Among 10 crystals that contain sodium, one with a density of 2.6 g/cm³ within 0.1 g/cm³ is sought. Candidates are calculated one after another using PBE in the unnamed plane-wave code. The candidates and their previously known mean atomic mass are as follows.

\begin{tabular}{lrr}
\hline
candidate & structure & mean atomic mass (u) \\
\hline
Na5LiS6 & Amm2 & 26.2 \\
NaYZr2O6 & Fm-3m & 39.0 \\
Na2Sn2O5 & P4/mmm & 40.4 \\
Na2MnFeF6 & C2/m & 27.1 \\
BaNaCuO2 & C2/c & 51.2 \\
Na4MgInPb2 & P-6m2 & 80.7 \\
NaAl2CuO4 & P-6m2 & 25.6 \\
NaLi3Al4O8 & C2 & 17.5 \\
NaCoO2 & R-3m & 28.5 \\
NaAlO2 & P4\_12\_12 & 20.5 \\
\hline
\end{tabular}

For crystals that contain sodium, previous results show a higher density in most cases where the mean atomic mass is higher. This relation directs the search. The first candidate is Na4MgInPb2, with a density of 4.4 g/cm³. A result above the target calls for a crystal with a lower mean atomic mass. The next candidate, BaNaCuO2 (51.2 u), gives 4.7 g/cm³. The result for BaNaCuO2 moved away from the target, contrary to the rule of thumb, so the mean atomic mass does not determine the outcome alone. The search continues. Since the result is too high, NaLi3Al4O8 is chosen next for its lower mean atomic mass (17.5 u). Its calculation yields 2.6 g/cm³. With its result inside the tolerance, this crystal is the one sought, and no further candidates are examined.